**Which of the crystals that contain aluminium meets a target longitudinal speed of sound**

Which of 11 crystals that contain aluminium has a longitudinal speed of sound of 4.81 km/s, within 0.09 km/s? The longitudinal speed of sound is calculated with PET-OMat-S in UPET 0.3.1, one candidate at a time. Here is the mean atomic mass of every candidate, which is known beforehand.

```
candidate      structure  mean atomic mass (u)
Al4SbAs2P           Cmmm                  51.3
AlGa3In2N6            Cm                  45.8
HfAlSiC              R3m                  61.4
Li2AlGaO4         Pmn2_1                  21.8
Ti2Al12WMo        P4/mmm                  43.7
Al3Ga2Sb4P           R3m                  73.8
AlCoNi2              R3m                  50.8
AlCuRu      half-Heusler                  63.9
TiAl3Cu             P3m1                  38.5
AlIn2N3               Cm                  49.8
Sc2AlN3             C2/m                  26.5
```

Previous results for crystals that contain aluminium point to a simple pattern. Where the mean atomic mass is higher, the longitudinal speed of sound is mostly lower, and the search follows that.

The first candidate is HfAlSiC, with a longitudinal speed of sound of 5.44 km/s.

Too high, so the next pick has a higher mean atomic mass. That is AlCuRu, at 63.9 u, and it comes out at 4.83 km/s.

This crystal meets the target, so the search is done.